### BaTiO3 (P4mm): biaxial strain in the (001) plane required for a target density

Calculations with r2SCAN in VASP serve to find the biaxial strain in the (001) plane at which the density of BaTiO3 (P4mm) equals 5.938 g/cm³ within 0.006 g/cm³. Runs could be performed at -1, 0, +1 and +2 % and at no other settings.

A first calculation at 0 % gives 5.912 g/cm³.

The result is too low, and because stretching a crystal usually lowers its density, the search moves to -1 %, where the value is 5.940 g/cm³. The result meets the target of 5.938 g/cm³ within the tolerance, so the search stops here.